Matching the maximum zone-centre phonon frequency without LO shift to a target across crystals of space group P4/mmm

Task: among 14 crystals of space group P4/mmm, find one with a maximum zone-centre phonon frequency without LO shift of 154.33 cm⁻¹ ± 30.00 cm⁻¹. Each candidate is calculated separately with MACE-MPA-0 in MACE 0.3.16. The volume per atom of each candidate is known from earlier calculations:

| candidate | volume per atom (Å³) |
|---|---|
| LaLuSc2O6 | 13.10 |
| YPbPO | 20.42 |
| Co2RhW | 12.69 |
| La2NiSiS6 | 19.43 |
| Sc2CoSn | 19.05 |
| BaCaGe2O6 | 11.73 |
| Ge2TeSe | 24.87 |
| Mn6Zn2SeC | 14.34 |
| KYCo2O6 | 11.04 |
| ZrNbPb2O6 | 14.38 |
| TaFePb2O6 | 13.28 |
| Sr2TiZnO6 | 12.51 |
| NbRuPb2O6 | 13.53 |
| Al2CuRu | 13.41 |

Earlier results for crystals of space group P4/mmm show that those with a larger volume per atom mostly have a lower maximum zone-centre phonon frequency without LO shift. This guides the choice of candidates.

We start with NbRuPb2O6 and obtain 618.91 cm⁻¹. Since that is too high, Ge2TeSe, with a larger volume per atom of 24.87 Å³, is next. Result: 100.65 cm⁻¹. The result is below the target. We move to a smaller volume per atom and take YPbPO (20.42 Å³), which gives 271.56 cm⁻¹. The search for the target of 154.33 cm⁻¹ ends without a result. Based on the results and the guiding rule, the volume per atom should be between 20.42 Å³ and 24.87 Å³. None of the untried candidates has a value there. The best result was 100.65 cm⁻¹, for Ge2TeSe.